# Al6Sb2As3P (Cm): setting the volume per atom by pressure

The question is which pressure brings the volume per atom of Al6Sb2As3P (Cm) to 25.144 Å³, within 0.100 Å³. Calculations with PBE in VASP 6.6.1 answer it. Runs are possible only at 0, 2, 4 and 8 GPa.

Run one is at 2 GPa. It gives 24.347 Å³. So far the result is too low. Since pressure lowers the volume per atom, the next setting is 0 GPa. It gave 25.095 Å³. This matches the target within the tolerance. The search ends here.